NaAlSi (P4/nmm): finding the share of Na replaced by Mg that gives a chosen lattice parameter a

I looked for the share of Na replaced by Mg at which the lattice parameter a of NaAlSi (P4/nmm) hits 4.1263 Å (tolerance 0.0020 Å), using SevenNet-l3i5 in SevenNet 0.13.0. Runs are only available at 0, 6.25, 12.5 and 25 %.

I started at 25 % and got 4.1045 Å.

The value from the first run, at the edge of the available settings, is too low. That leaves one direction only, and 12.5 % gives 4.1062 Å.

Not far enough yet. Going further, to 6.25 %, gives 4.1253 Å.

This is within the tolerance, and the search is done.